Among 13 crystals of four elements, one is sought whose band gap lies within 0.100 eV of 2.154 eV. The band gap is obtained candidate by candidate from PW91 calculations in SIESTA 5.4.2. Before these calculations, the structures were relaxed with PBE. The following table gives the known mean atomic mass of every candidate.

```
candidate	mean atomic mass (u)
Ba3SrSn4O12 (P-42m)	58.3
Sr2HfRuO6 (I4/m)	55.1
RbLuTeSe (Pmm2)	116.8
CdNi3Ge4S8 (Pm)	52.2
Hf2TiCN2 (P3m1)	74.1
NbRuPb2O6 (P4/mmm)	70.4
Ba2HfTiO6 (P4/mmm)	59.7
ZrHfCo4Si4 (Cmmm)	61.8
BaSc2Si2O8 (P-3c1)	31.6
TaCrMoC3 (P3m1)	60.8
K2NaMoF6 (Fm-3m)	31.1
Al5Ga2BN8 (P3m1)	24.8
LaAl2BiO6 (P-3m1)	49.8
```

Within crystals of four elements, earlier work shows that a smaller band gap is mostly found together with a higher mean atomic mass, and candidates are chosen accordingly.

Starting with TaCrMoC3, one obtains 0.000 eV.

The value lies below the target, so Al5Ga2BN8, whose mean atomic mass of 24.8 u is lower, is calculated next, giving 3.026 eV.

The straight line through the two most recent results meets the target at a mean atomic mass of about 35.2 u. Nearest of the rest is BaSc2Si2O8, at 31.6 u, with a result of 4.630 eV.

The result for BaSc2Si2O8 moved away from the target, against the rule of thumb, so the mean atomic mass evidently does not decide the matter alone. With the result above the target, Ba3SrSn4O12 follows, having a mean atomic mass of 58.3 u, which is higher. Its result is 0.804 eV.

From the last two results, a linear estimate suggests a mean atomic mass of about 48.9 u. The remaining candidate nearest to this is LaAl2BiO6 (49.8 u), giving 2.244 eV.

This crystal meets the target within the tolerance and is the one sought, found after five runs.